Calculations with PBE+D3(BJ) in GPAW are used to find the biaxial strain in the (0001) plane at which the minimum direct gap of TiAsCl (P3m1) matches 0.903 eV, with a tolerance of 0.006 eV. Runs were possible at -1, -0.5, 0, +0.5 and +1 % only, and the discussion below is confined to these settings.

The first calculation, at 0 %, gives 0.878 eV. This value is below the target, and a single run does not reveal in which direction the setting should change. A second calculation is therefore made at -1 %, giving 0.750 eV. The last step moved the value in the wrong direction. The next calculation is therefore made on the other side, at +0.5 %, and gives 0.900 eV. This is sufficiently close to the target value of 0.903 eV, and the search ends here.